The aim is to find the biaxial strain in the (001) plane at which ZrPtSi (Pnma) has a volume per atom of 15.79 Å³ within 0.06 Å³, using PBEsol calculations in the unnamed code. Runs are available only at -3, -1.5, 0, +1.5 and +3 %.

We begin at 0 % and obtain 16.06 Å³.

The current value is too high, and stretching a crystal usually gives it more volume. This points to -3 % as the next setting. It gives 15.46 Å³.

The last two results, joined by a straight line, point to about -1.4 %. We run the nearest available setting, -1.5 %, and obtain 15.75 Å³.

The search is complete after three runs, since this value is within the tolerance.